Screening films that contain silicon by ionisation energy

In this exercise, the ionisation energy of 8 films that contain silicon is calculated one candidate at a time, using PBE+D3(BJ) in CP2K, until one comes within 0.100 eV of 4.848 eV. The following table gives the band gap for each candidate, as found in earlier calculations.

| candidate | crystal structure | film | band gap (eV) |
|---|---|---|---|
| CdSiAs2(11-20) | R3m | 8.2 Å | 0.34 |
| Ga2SiGeO7(010) | Cm | 12.2 Å | 1.98 |
| SiO2(0001) | P3_221 | 5.5 Å | 3.69 |
| Si2GeC(11-20) | R3m | 3.5 Å | 0.83 |
| Si3N4(0001) | P6_3/m | 5.9 Å | 2.53 |
| In2Si2O7(110) | C2/m | 5.1 Å | 1.87 |
| SiC(110) | zinc blende | 10.8 Å, H-capped | 2.00 |
| SiGeC(010) | Imm2 | 3.4 Å | 0.23 |

In earlier results for films that contain silicon, crystals with a larger band gap have usually had a higher ionisation energy. The search makes use of this trend. Our first candidate, SiO2(0001), gives 8.509 eV. This is too high, so the next candidate should have a smaller band gap: Si2GeC(11-20), with 0.83 eV. It gives 4.886 eV. As this falls within the tolerance, the search ends with this crystal, after two runs in total.